### Finding a crystal with a chosen bulk modulus among crystals of space group Pm

We look for a crystal with a bulk modulus of 236.99 GPa, give or take 7.00 GPa, among 10 crystals of space group Pm. The calculations use PET-OMAD-S in UPET 0.3.1 and are done for one candidate at a time. Before the search, we gather the mean nearest-neighbour distance of each candidate from earlier calculations into a table.

| candidate | mean nearest-neighbour distance (Å) |
|---|---|
| AlGaIn6As8 | 2.5676 |
| Hf3Si5Ge4C4 | 2.1049 |
| AlGa4In3N8 | 1.9665 |
| Al4GaIn5Sb10 | 2.7046 |
| ZrHfTi2Si2Ge2 | 2.5603 |
| La3Lu4ScS12 | 2.6433 |
| AlGaIn6N8 | 2.0585 |
| AlGaIn6P8 | 2.4735 |
| TiRuW2O8 | 1.9294 |
| Al3Ga2B3N8 | 1.7013 |

We can be guided by a trend seen before in crystals of space group Pm: those with a larger mean nearest-neighbour distance mostly have a lower bulk modulus. We start with AlGa4In3N8. The calculation gives 158.67 GPa. The result is below the target. The next candidate should have a smaller mean nearest-neighbour distance, so we take Al3Ga2B3N8 (1.7013 Å) and obtain 235.62 GPa. The result fits the target of 236.99 GPa, so this is the crystal we wanted. In all, the search took two runs.